**Adjusting pressure to obtain a given Fermi velocity for Sn (Pm-3m)**

The question taken up next concerns Sn (Pm-3m): which pressure gives it a Fermi velocity of 13.563 ×10⁵ m/s, to within 0.030 ×10⁵ m/s? It is settled by calculations with WC in FLEUR. Relaxation of the crystal structures had been carried out with PBEsol before the present calculations. Calculations are available at 0, 2, 4 and 8 GPa and at no other settings.

We begin at 0 GPa, where the calculation yields 13.370 ×10⁵ m/s.

Since the first run sat at a limit of the range and undershot, the remaining candidates all lie on one side. Of these, 2 GPa comes next, with a result of 13.563 ×10⁵ m/s.

Since this falls within the tolerance, the search is complete.